### Pressure needed for a chosen basal-plane Drude plasma energy in Zr2Ni (I4/mcm)

The question is which pressure gives Zr2Ni (I4/mcm) a basal-plane Drude plasma energy of 3.741 eV, within 0.020 eV. It was answered by calculations with PBEsol in the unnamed code. Bear in mind that we can only look at 0, 1.5, 3 and 6 GPa, since those are the settings for which runs can be done here.

A first calculation at 0 GPa yields 3.569 eV. The first run sat at one end of the available settings and its value came out too low. That leaves only the settings on one side, so the next run uses 3 GPa, which gives 3.687 eV.

The change went the right way but too little. Pushing on to 6 GPa gives 3.811 eV. The search ends without a match. Settings 3 GPa and 6 GPa sit next to each other and bracket the target of 3.741 eV, yet both miss it by more than the tolerance. Of the two, 3 GPa comes closest at 3.687 eV, and linear interpolation puts the target at roughly 4.3 GPa.